Selecting among crystals of space group C2/m a crystal with a prescribed band gap

Using LDA in the unnamed code, the band gap is calculated for one candidate after another, in order to find which of 14 crystals of space group C2/m reaches 1.44 eV within 0.10 eV.

Already known for all candidates is the mean atomic mass, listed in the table below.

```
candidate  mean atomic mass (u)
V2O5                      25.98
Ca3V2O8                   26.93
Mg2NbN3                   30.59
Ga2O3                     37.49
I                        126.90
Al2O3                     20.39
Nb2O5                     37.97
Te                       127.60
Hf2N2O                    80.20
Ba3Zn2As4                 93.60
TiO2                      26.62
NbCl5                     45.03
Ta2O5                     63.13
PbS                      119.63
```

Among crystals of space group C2/m, the band gap has in earlier results mostly fallen as the mean atomic mass rises, and the search is guided accordingly.

The first crystal calculated is TiO2, with a result of 2.84 eV. As the value exceeds the target, the next candidate should have a higher mean atomic mass. This is Ta2O5, at 63.13 u, which gives 3.06 eV. For Ta2O5, the result moved in the wrong direction, which shows that the mean atomic mass is not the sole guide. The search is continued. Since the value is too high, a candidate with a higher mean atomic mass is chosen, namely PbS (119.63 u). The calculation gives 1.51 eV. The search is thus complete: this crystal meets the requirement within the tolerance.